The task is to find the biaxial strain in the (001) plane at which Cs2BrCl (C2/m) has a volume per atom of 46.714 Å³, to within 0.070 Å³. The calculations use PBE in GPAW. The calculations can be set up for the following settings and no others: -0.8, 0, +0.8 and +1.6 %.

A first run at 0 % returns 47.173 Å³. So far the result is too high. We know that stretching a crystal usually gives it more volume. This points to -0.8 % as the next setting, which gives 46.727 Å³. This meets the target of 46.714 Å³ within the tolerance, and the search stops.